Among 14 crystals that contain selenium, which reaches a minimum direct gap of 0.9 eV to within 0.1 eV? Calculations with GPAW 26.7.0 at the GLLB-SC level, one crystal at a time, decide it. The geometries come from an earlier PBEsol relaxation.

Listed below is the mean atomic mass of each candidate, already known:

\begin{tabular}{lr}
\hline
candidate & mean atomic mass (u) \\
\hline
Sc2GeTe2Se2 (Imm2) & 82 \\
Cd5PbTeSe5 (Cm) & 108 \\
Na2Li2SeO (R3m) & 26 \\
Al2GaInSe6 (Pm) & 71 \\
Al2In2SeS3 (Pm) & 57 \\
Al2Se3 (R-3c) & 58 \\
ZnHgSnSe2S2 (C2) & 87 \\
Mg3HgSeS3 (P3m1) & 56 \\
Pb3SeS2 (Immm) & 127 \\
Zn5SeS4 (Cm) & 53 \\
Ge2Bi2Te4Se (Cm) & 128 \\
SnPb2TeSe2 (Imm2) & 136 \\
YTlSe2 (R-3m) & 113 \\
SiSe2 (Cc) & 62 \\
\hline
\end{tabular}

Earlier results show that, for crystals that contain selenium, the minimum direct gap is mostly smaller when the mean atomic mass is higher. This guides which candidate comes next.

For Sc2GeTe2Se2, the first candidate, the result is 1.1 eV.

Since the value is too high, we pick ZnHgSnSe2S2 with its higher mean atomic mass (87 u) and obtain 1.8 eV.

With ZnHgSnSe2S2, the value went the wrong way, which shows that the mean atomic mass is not the only factor. We go on. Since the value is too high, we pick YTlSe2 with its higher mean atomic mass (113 u) and obtain 3.0 eV.

The result for YTlSe2 moved away from the target, against the rule of thumb, so the mean atomic mass is not all that counts. The search continues. Since the value is too high, we pick Ge2Bi2Te4Se with its higher mean atomic mass (128 u) and obtain 0.7 eV.

A linear estimate from the last two results points to a mean atomic mass near 127 u, so we take Pb3SeS2 (127 u), the nearest remaining, and get 0.9 eV.

That matches 0.9 eV within tolerance, and this crystal is the one looked for, found after five runs.